The search seeks, among 14 crystals of three elements, one with an effective hole mass of 0.5 mₑ to within 0.1 mₑ, calculating each candidate in turn with r2SCAN+rVV10 in VASP 6.6.1. Structures had previously been relaxed with PBEsol.

From earlier calculations, the candidates have the following minimum direct gaps.

| candidate | structure | minimum direct gap (eV) |
|---|---|---|
| Y3TaO7 | C222_1 | 4.3 |
| LuNbO4 | I4_1/amd | 4.5 |
| NaTlI2 | P4/mmm | 2.7 |
| YGaN2 | R-3m | 2.5 |
| Al2SiO5 | Pnnm | 5.4 |
| ZnGeO2 | Pmc2_1 | 2.4 |
| LiTlI2 | P4/mmm | 2.3 |
| Tl2IBr | P4/mmm | 1.8 |
| SICl | R-3 | 1.7 |
| RbInTe2 | I4/mcm | 1.7 |
| Rb3Ca2Cl7 | I4/mmm | 5.8 |
| WMoO6 | P2_1 | 1.6 |
| AlGa5As6 | P3m1 | 1.0 |
| YAsO4 | I4_1/a | 4.5 |

Among crystals of three elements, a larger minimum direct gap has mostly gone with a larger effective hole mass in earlier results. The choice of candidates follows this rule. The first candidate, LuNbO4, gives an effective hole mass of 1.4 mₑ. The value is too high. NaTlI2 is calculated next, because its minimum direct gap of 2.7 eV is smaller. The result is 0.6 mₑ. This crystal is therefore the one sought, and the search ends.